A surface energy of 1.013 J/m², within 0.006 J/m², is targeted for AlAu (P2_1/m) by varying the thickness of a film with (010) faces. All runs were made in GPAW with PBE. Runs can only be performed at the following settings: 3.5, 5.2, 7 and 8.7 Å.

A first calculation was made at 7 Å, giving 0.998 J/m².
The value is below the target. Since a single run does not show which way to go, a second one was made at 3.5 Å, giving 0.893 J/m².
The direction was wrong. At 8.7 Å, on the other side, 1.014 J/m² is obtained.
That lies within the tolerance, and no further runs were needed.